To find a formation energy of −2.973 eV/atom, within 0.060 eV/atom, among 8 crystals of space group P2/c, I ran PBE+U calculations in VASP for one candidate after another. From earlier calculations, the volume per atom is already available for all candidates:

| candidate | volume per atom (Å³) |
|---|---|
| FeNiCu2O4 | 11.50 |
| EuZnW2O8 | 14.21 |
| YNb2CoO8 | 12.34 |
| LuFeRe2O8 | 12.06 |
| K2VMnF8 | 15.31 |
| Mn3GaAg2O8 | 11.96 |
| RbV2FeO7 | 13.44 |
| Mn3CoCu2O8 | 10.76 |

Earlier results for crystals of space group P2/c show that those with a larger volume per atom mostly have a lower formation energy, and this is used to guide the choice of candidates.

The calculation for Mn3GaAg2O8, the first candidate, gives −1.585 eV/atom. Since the result is above the target, I chose a crystal with a larger volume per atom, namely K2VMnF8 (15.31 Å³), which gave −3.084 eV/atom. That is too low, so the next candidate should have a smaller volume per atom: EuZnW2O8, at 14.21 Å³. It gave −2.393 eV/atom. After three runs, the search has not found a suitable crystal. The results and the guiding rule place the wanted volume per atom between 14.21 Å³ and 15.31 Å³, yet no candidate left to try lies in that interval. The nearest value came from K2VMnF8, with −3.084 eV/atom.